**Tuning the mean nearest-neighbour distance of Hf3Si3N8 (Imm2) by pressure**

To find out which pressure brought the mean nearest-neighbour distance of Hf3Si3N8 (Imm2) to 1.8547 Å (within 0.0010 Å), I did a series of calculations in UPET 0.3.1 with PET-OMAD-S+D3(BJ). Only the settings 0, 4, 8 and 16 GPa were available for runs, so I could not check anything in between.

At 0 GPa, the first result was 1.8624 Å. The result so far was too high, and pressure usually brings the atoms closer together. That pointed to 8 GPa as the next setting, which gave 1.8481 Å. A linear estimate from the previous two points gave about 4.3 GPa. I ran the nearest available setting, 4 GPa, which gave 1.8552 Å. The result was within the tolerance, which ended the search after three runs.